The target was a volume per atom of 17.93 Å³, within 0.08 Å³, for ZnS (wurtzite), to be reached by choosing the isotropic strain. The calculations were done with PBEsol in the unnamed code. Only -3, -2.4, -1.8, -1.2, -0.6 and 0 % were available as settings for the runs.

At 0 %, the first result was 19.23 Å³. The value so far was too high. Since a stretched lattice has more volume per atom, the next run used -1.8 %, which gave 18.21 Å³.

The straight line through the two latest points met the target at about -2.29 %. At -2.4 %, the nearest available setting, the result was 17.87 Å³. The result matched the target of 17.93 Å³ within the tolerance, and no further runs were made.